The task is to find, among 11 crystals that contain iron, one with a formation energy of -1.2521 eV/atom, give or take 0.0500 eV/atom. Candidates are calculated one by one with PBEsol in GPAW.

The table that follows sets out the mean nearest-neighbour distance for each candidate, taken from earlier calculations.

| candidate | mean nearest-neighbour distance (Å) |
|---|---|
| Mn3Fe3Si2 (P-6m2) | 2.47 |
| Fe3O4 (Fd-3m) | 1.92 |
| FeCoNi2B2 (Fmm2) | 2.11 |
| FePd (NiAs type) | 2.65 |
| Hf3Fe6Sn2C (P-3m1) | 2.42 |
| Fe2CoIr (Cmmm) | 2.43 |
| Fe3Co (Pmma) | 2.43 |
| FePb2 (rutile) | 2.57 |
| Fe3Co4Pt (Cmmm) | 2.43 |
| TiFeO3 (R-3) | 1.93 |
| FeCo8S8 (Fm-3m) | 2.12 |

Looking at earlier results for crystals that contain iron, a larger mean nearest-neighbour distance generally comes with a higher formation energy. This trend, limited to crystals that contain iron, shapes the search.

1. The search opens with FeCoNi2B2, and the result is -0.3009 eV/atom.
2. Since the value is above the target, a crystal with a smaller mean nearest-neighbour distance comes next. Fe3O4, whose mean nearest-neighbour distance is 1.92 Å, yields -1.2612 eV/atom.

This is the crystal being sought, so the search ends here.